### Screening crystals that contain zinc for a target band gap

This search looks for a crystal with a band gap of 1.21 eV, within 0.06 eV, among 10 crystals that contain zinc. The band gap is calculated with PBEsol+D3 in SIESTA, one candidate at a time.

The search uses the known mean atomic mass of each candidate, given below.

| candidate | structure | mean atomic mass (u) |
|---|---|---|
| ZnCdTe2 | R3m | 108.25 |
| ZnGeBr6 | R3 | 77.18 |
| Mg3Zn2CdO6 | Cm | 34.34 |
| K6ZnCdH10 | I-42m | 23.47 |
| K2Zn6O7 | P4_2/mnm | 38.83 |
| ZnS | P6_3mc | 48.72 |
| LiZnP | half-Heusler | 34.43 |
| Zn2TeSe | Pmn2_1 | 84.33 |
| ZnCd5SeS5 | P31m | 72.23 |
| ZnIn2SnO6 | R3 | 50.97 |

The choice of candidates is guided by earlier results for crystals that contain zinc. In these, the band gap is mostly smaller when the mean atomic mass is higher.

The search starts with Mg3Zn2CdO6. The result is 1.54 eV. Since the value is too high, the next crystal needs a higher mean atomic mass. ZnS has a mean atomic mass of 48.72 u. Its calculated value is 2.48 eV. ZnS breaks the expected tendency. Its result is further from the target than before. The mean atomic mass is therefore not the only factor. Since the value is too high, the next crystal needs a higher mean atomic mass. Zn2TeSe has a mean atomic mass of 84.33 u. Its calculated value is 0.96 eV. Fitting a straight line to the last two results gives a mean atomic mass of about 78.47 u. Of the candidates left, ZnGeBr6 is closest, with 77.18 u. It yields 1.19 eV. This is the crystal the search was looking for. It was found after four runs.